The question is at which strain along [11-20] under uniaxial stress the minimum direct gap of ZnTe (wurtzite) reaches 2.380 eV, within 0.010 eV. Calculations with rMGGAC in VASP provide the answer. Before the calculations, the structures were relaxed with HSE06. Calculations are available only at -2, -1, 0, +1 and +2 %, so the search is confined to these settings.

The value obtained at 0 %, the starting point, is 2.551 eV. This is too high, and a single run does not show in which direction to move, so a second calculation is made at +1 %. It gives 2.468 eV.

A straight line through the last two results reaches the target at about +2.1 %. The nearest available setting is +2 %, which gives 2.376 eV. That result falls within the tolerance, which brought the search to an end.

In the table below, the runs described above appear in the sequence in which they were performed.

| strain (%) | minimum direct gap (eV) |
|---|---|
| 0 | 2.551 |
| 1 | 2.468 |
| 2 | 2.376 |